We want to find, among 8 films that contain sulfur, one with an ionisation energy of 5.275 eV, give or take 0.020 eV. I calculate the ionisation energy with PBE+D3 in SIESTA for one candidate after the other. The structures used here come from an earlier relaxation with PBE, not with the method used for these values. Earlier calculations give the band gap for every candidate, as follows:

```
candidate       crystal structure                   film  band gap (eV)
AlGa3S6(010)                   Cm                  3.7 Å           1.38
ZnHgTeS(11-20)                R3m                  6.5 Å           1.44
Zn2TeS(11-20)                 R3m                  6.2 Å           2.20
ZnCdHgS3(010)                  Cm                  6.1 Å           1.83
Zn4CdSe4S(100)               Imm2                  6.1 Å           2.10
Cd3TeSeS(010)                Imm2                  8.8 Å           1.33
Si2SO3(001)                     –  7 Å, S at the surface           2.95
Au2S3(010)                   Fdd2                  7.2 Å           0.42
```

Among films that contain sulfur, a larger band gap has mostly gone with a higher ionisation energy in earlier results. That helped decide which candidate to try.

1. The first candidate was ZnHgTeS(11-20), with an ionisation energy of 5.340 eV.
2. Too high, so the search moved to a smaller band gap. The next candidate, Cd3TeSeS(010) with 1.33 eV, gave 5.429 eV.
3. Against the rule of thumb, Cd3TeSeS(010) took the result further from the target. So the band gap is only part of the picture, and the search continues. Since the result is above the target, I moved to a smaller band gap and took Au2S3(010) (0.42 eV), which gave 5.263 eV.

That matches the target of 5.275 eV within the tolerance, so this is the crystal I was looking for. It took three runs to find it.